### Effect of biaxial strain in the (001) plane on the in-plane stress of SiO2 (P4_12_12)

Calculations with PBEsol, performed in the unnamed plane-wave code, are used to determine the biaxial strain in the (001) plane at which SiO2 (P4_12_12) attains an in-plane stress of 0.433 GPa, within 0.080 GPa. The setting can take only the values -1.5, -0.75, +0.75 and +1.5 %, and no others are available for calculation.

Starting at -1.5 %, the calculation gives -0.819 GPa. At this stage the result was too low. It is known that more stretching needs more tensile stress. Accordingly, the search moved to +0.75 %, where the calculated value was 0.385 GPa. As this is within the tolerance of the target value, no further runs were made. The search required two runs.